Problem: which of 11 crystals that contain copper has a density of states near the Fermi level of 0.370 states/eV per atom within 0.008 states/eV per atom? The density of states near the Fermi level is calculated one candidate at a time with RPBE in VASP. The geometries were taken from a prior relaxation with LDA. The mean atomic mass of each candidate is already known and is listed below.

| candidate | mean atomic mass (u) |
|---|---|
| Fe2CoCu (Pmmm) | 58.5 |
| Al2CoCu (P4/mmm) | 44.1 |
| Cu3Ag3Sn2 (Pmm2) | 94.0 |
| Cu3PtAs2 (P-4m2) | 89.3 |
| In2Cu3Ag3 (Pmm2) | 93.0 |
| Cu3Ag3Pb2 (Pmm2) | 116.1 |
| NiCu3As2 (P-4m2) | 66.5 |
| Al2Cu3Ag3 (Pmm2) | 71.0 |
| Cu3PdAs2 (P-4m2) | 74.5 |
| Cu3AuAs2 (P-4m2) | 89.6 |
| Cu3Ag3Sb2 (Pmm2) | 94.7 |

The choice is guided by earlier results for crystals that contain copper, in which a higher mean atomic mass was mostly accompanied by a lower density of states near the Fermi level.

1. Starting with Al2CoCu, the calculated density of states near the Fermi level is 0.465 states/eV per atom.
2. The value is above the target, which calls for a higher mean atomic mass. Fe2CoCu, at 58.5 u, gives 0.862 states/eV per atom.
3. For Fe2CoCu the value departs from the target against the expected trend. Factors other than the mean atomic mass evidently contribute, and the search proceeds. Since the value lies above the target, Cu3Ag3Pb2 is chosen for its higher mean atomic mass of 116.1 u. It yields 0.274 states/eV per atom.
4. The value is below the target, which calls for a lower mean atomic mass. Cu3Ag3Sb2, at 94.7 u, gives 0.268 states/eV per atom.
5. The result for Cu3Ag3Sb2 runs counter to the expected trend and moves away from the target, which shows that more than the mean atomic mass is involved. Further candidates are calculated. Since the value lies below the target, Cu3PtAs2 is chosen for its lower mean atomic mass of 89.3 u. It yields 0.368 states/eV per atom.

With this result the crystal matches the target of 0.370 states/eV per atom within the tolerance, and the search stops.